Goal: among 11 crystals of three elements, find one with an effective hole mass of 1.195 mₑ within 0.040 mₑ. Each candidate is calculated in turn with MVS using VASP 6.6.1. Structures used here were relaxed beforehand with r2SCAN.

Each candidate's band gap, known from earlier calculations, is shown in the table.

| candidate | band gap (eV) |
|---|---|
| YInN2 (I4_1/amd) | 2.1 |
| Sr3PbO4 (Pm-3m) | 1.6 |
| LiGaS2 (I-42d) | 4.2 |
| CdHg5Te6 (P31m) | 1.2 |
| ScAlO3 (R3c) | 5.4 |
| NbRhGe (half-Heusler) | 0.8 |
| Mg2TeSe (R-3m) | 1.5 |
| MgCdO2 (I-42d) | 1.9 |
| Si5SnN8 (Pm) | 4.1 |
| NbRhSi (half-Heusler) | 0.7 |
| LuInN2 (I4_1/amd) | 2.0 |

Earlier results for crystals of three elements show that those with a larger band gap mostly have a larger effective hole mass. This guides the choice. With NbRhGe as the starting point, the result is 0.433 mₑ. With the value too low, Si5SnN8 is tried next for its larger band gap of 4.1 eV. Result: 1.185 mₑ. With a result matching 1.195 mₑ, this crystal is the one looked for. It took two runs.